Which strain along [110] under uniaxial stress gives SiGe (I-4m2) a mean nearest-neighbour distance of 2.3973 Å, to within 0.0007 Å? Runs with PBEsol in GPAW settle the question. Only the settings 0, +1, +2 and +3 % are available for runs.

Run one uses +1 % and returns 2.3994 Å.

The current value is too high. From physics we know that stretching a crystal usually moves its atoms apart, so 0 % is the sensible next choice. It yields 2.3958 Å. No setting reaches the target of 2.3973 Å. The neighbouring settings 0 % and +1 % give results on either side of it, but neither lies within the tolerance. The closer one is 0 %, with 2.3958 Å. A straight line between the two results crosses the target at about +0.4 %.